Which of the crystals of space group P4/mmm meets a target longitudinal speed of sound

This search looks for a longitudinal speed of sound of 5.4 km/s, within 0.1 km/s, among 9 crystals of space group P4/mmm, calculating one candidate at a time with PET-OMat-S in UPET.

The table lists the known mean atomic mass of each candidate.

```
candidate,mean atomic mass (u)
CoCu,61.24
Ta2WMo3,138.93
Sr2TiCrO6,37.11
MnFeNi5Pd,63.83
CsCu4As3,76.48
Ni4CuAgSn2,80.45
TaAl2Co,73.46
Ce2AlFeO6,45.91
TiFe3,53.85
```

In earlier results for crystals of space group P4/mmm, those with a higher mean atomic mass mostly have a lower longitudinal speed of sound. The choice of candidate follows this trend.

The first run, on CsCu4As3, yields 3.2 km/s. Too low, so the search moves to a lower mean atomic mass and takes Sr2TiCrO6 (37.11 u), which yields 7.4 km/s. By a linear estimate from the last two results, the target lies near a mean atomic mass of 55.86 u. The closest candidate left is TiFe3 (53.85 u), which yields 5.8 km/s. Drawing a straight line through the two latest points gives a mean atomic mass near 58.03 u, so CoCu (61.24 u) is next. It gives 5.2 km/s. The search ends without a match. The results so far and the rule that guided the search indicate that the wanted crystal should have a mean atomic mass between 53.85 u and 61.24 u, but no untried candidate falls in that range. The closest result was that of CoCu, at 5.2 km/s.